The task is set for MgTe (rock salt). At which biaxial strain in the (001) plane does its density come to 4.728 g/cm³, within 0.005 g/cm³? Calculations with r2SCAN in GPAW 26.7.0 are used to answer this. No settings other than 0, +0.5, +1 and +1.5 % can be used for the runs.

First, 0 % is tried. It gives 4.793 g/cm³. +0.5 % is chosen next. The reason is that the current value is too high and stretching a crystal usually lowers its density. The run at +0.5 % gives 4.760 g/cm³. By a linear estimate, about +0.98 % is needed. This is rounded to +1 %. There, 4.726 g/cm³ is obtained. This is within the tolerance, and the search ends.